The aim is to find the biaxial strain in the (11-20) plane that brings the mean nearest-neighbour distance of InN (wurtzite) to 2.167 Å, within a tolerance of 0.001 Å. The calculations are carried out with MACE-MPA-0 in MACE. No settings other than -2.25, -1.5, -0.75 and 0 % could be computed in this series.

At 0 %, the result was 2.188 Å. Since the value so far is too high and stretching a crystal usually moves its atoms apart, the search continued with -1.5 %. This run gave 2.173 Å. According to a linear estimate based on the last two runs, the target lies at about -2.10 %. The nearest possible setting is -2.25 %, and it gave 2.167 Å. The result agrees with the target of 2.167 Å within the tolerance, so no further runs are needed. The search took three runs.

All runs mentioned so far are summarised below, in the order they were made.

```
strain (%)  mean nearest-neighbour distance (Å)
0                                         2.188
-1.5                                      2.173
-2.25                                     2.167
```